We look among 10 crystals of three elements for one with a minimum direct gap of 3.692 eV, within 0.200 eV. Each candidate is calculated separately with PBE+D3(BJ) in VASP. We did not relax the structures again, since they had already been relaxed with PBEsol.

The following table gives the known mean atomic mass of each candidate.

```
candidate	structure	mean atomic mass (u)
La2SO2	P-3m1	68.4
Si3Ge3N8	C2	29.6
LiH2N	I-4	5.7
MgCd3Te4	Cm	109.0
SrMg2Bi2	P-3m1	110.8
Li6ICl5	Cmmm	28.8
Sn3PbO8	Cmmm	57.6
CaMgO2	R-3m	24.1
SnSiO4	Cmmm	35.1
Sn2SeS3	Imm2	68.8
```

Previous results for crystals of three elements indicate that the minimum direct gap is mostly smaller when the mean atomic mass is higher. That helps us choose among the candidates.

Starting with Sn3PbO8, we find a minimum direct gap of 0.215 eV. As the value falls short of the target, the next candidate is chosen with a lower mean atomic mass. This is LiH2N (5.7 u), which yields 3.599 eV. The calculation for LiH2N gives 3.599 eV, which meets the target of 3.692 eV, after two runs.